Target minimum direct gap: a search over crystals of three elements

Calculations with PBE+D3(BJ) in GPAW 26.7.0 are run on 16 crystals of three elements, one after the other, until one has a minimum direct gap of 1.33 eV within 0.05 eV.

For each candidate, the formation energy from earlier calculations is shown in the table.

```
candidate        formation energy (eV/atom)
Ga8Se7S (Cm)                        −0.5848
In2Se2S (Cm)                        −0.5468
AgAuI2 (P3m1)                       −0.2325
MgZnSe2 (P3m1)                      −0.9291
TaSbF8 (Cmmm)                       −2.6577
ZrSn3S8 (C2/m)                      −0.8042
TaSbC2 (R3m)                         0.6107
ZrBrN (Pmmn)                        −1.7905
AuBiBr4 (Cmmm)                      −0.6003
Hf3Se2S4 (P3m1)                     −1.5789
InBiSe3 (R3m)                       −0.4480
AsPTe3 (C2/m)                        0.0418
ZrTiI8 (P2)                         −1.1721
Zn5CdS6 (Amm2)                      −0.5400
Ga5In3Se8 (Cm)                      −0.5203
Sn3Se5S (Cm)                        −0.4004
```

The choice is guided by earlier results for crystals of three elements. In these, the minimum direct gap is mostly smaller where the formation energy is higher.

The first candidate is Ga5In3Se8. Its minimum direct gap comes out at 0.53 eV. The value is below the target, so we pick a lower formation energy. Hf3Se2S4 has −1.5789 eV/atom and gives 1.32 eV. This crystal matches the target. No further candidates are needed.